### Search of tungsten-doped crystals that contain sulfur for a target change in volume per atom

Among 9 tungsten-doped crystals that contain sulfur, one with a change in volume per atom of 0.437 %, within 0.050 %, is sought. Calculations use PBEsol in the unnamed plane-wave code, one candidate per run.

Distance to the site's neighbours for each candidate, from earlier calculations:

| candidate | crystal structure | defect | mean distance to neighbours (Å) |
|---|---|---|---|
| Cu2ZnSnS4 | I-42m | W-doped, cell of 32 atoms | 2.271 |
| NbS | NiAs type | W-doped, cell of 48 atoms | 2.477 |
| TiS | WC type | W-doped, cell of 36 atoms | 2.454 |
| NbPS4 | I-4 | W-doped, cell of 48 atoms | 2.235 |
| PbS | rock salt | W-doped, cell of 32 atoms | 2.511 |
| CuSbS2 | Pnma | W-doped, cell of 32 atoms | 2.349 |
| ZnS | P6_3mc | W-doped, cell of 48 atoms | 2.307 |
| CuInS2 | I-42d | W-doped, cell of 40 atoms | 2.291 |
| CdS | wurtzite | W-doped, cell of 36 atoms | 2.305 |

Within tungsten-doped crystals that contain sulfur, earlier results link a larger distance to the site's neighbours to a smaller change in volume per atom in most cases. The selection relies on this.

The first candidate is W-doped NbS, with a change in volume per atom of -0.320 %. To raise the value, a crystal with a smaller distance to the site's neighbours is taken: W-doped TiS, at 2.454 Å. Its result is -0.271 %. The result is below the target, so the next candidate has a smaller distance to the site's neighbours: W-doped CuSbS2, at 2.349 Å. It gives 0.293 %. By a linear estimate from the last two results, the target lies at a distance to the site's neighbours near 2.322 Å. W-doped ZnS, at 2.307 Å, is the closest remaining candidate and gives 0.422 %. This crystal is the one sought. The search is complete.